This search looked for the biaxial strain in the (001) plane at which ZnCdTeSe (Pmm2) had a strain normal to the plane of 2.661 %, within 0.300 %. All runs used LDA in GPAW. The available settings were -2, -1, +1 and +2 %, and no runs were made at other values.

The first run, at +2 %, gave −2.635 %.
The result was too low, and it is known that a crystal that is stretched in a plane usually gets thinner across it. The search therefore moved to −1 %, which gave 1.280 %.
A linear estimate from the last two runs put the target at about −2.1 %, so we ran at −2 %, the closest setting available. It gave 2.540 %.
This met the requirement, and no further runs were made.